The question is which strain along [110] under uniaxial stress brings the Fermi velocity of TaNbC2 (P4/mmm) to 8.91 ×10⁵ m/s, within 0.01 ×10⁵ m/s. Calculations with r2SCAN in VASP 6.6.1 answer it. Runs are possible only at -0.75, 0, +0.75 and +1.5 %.

Starting at 0 % yields 9.04 ×10⁵ m/s. That is too high. The direction is not yet clear, so a second run follows at +1.5 %. It gives 8.91 ×10⁵ m/s. This is close enough to 8.91 ×10⁵ m/s. The search is complete.